Searching crystals of space group Cmmm for a given formation energy

Target: a formation energy of -1.9652 eV/atom, within 0.0800 eV/atom. Candidates: 8 crystals of space group Cmmm. Each is calculated in turn with MACE-MPA-0, using MACE 0.3.16.

Known mean nearest-neighbour distances of the candidates, from earlier calculations:

| candidate | mean nearest-neighbour distance (Å) |
|---|---|
| TiIrO4 | 1.998 |
| TiCo2Mo | 2.621 |
| TaAlO4 | 1.958 |
| Zr3VN4 | 2.233 |
| ZrTi3Se8 | 2.521 |
| CoNi2Ru | 2.550 |
| Sr2Cu3O5 | 2.068 |
| Si2GeSnO8 | 1.841 |

Earlier results for crystals of space group Cmmm show that those with a larger mean nearest-neighbour distance mostly have a higher formation energy. This guides the choice.

Starting with CoNi2Ru, the calculation gives 0.1392 eV/atom.

Since the value is too high, the next candidate has a smaller mean nearest-neighbour distance: TiIrO4, with 1.998 Å. Result: -1.9533 eV/atom.

With this result the target -1.9652 eV/atom is met, and this crystal is the answer.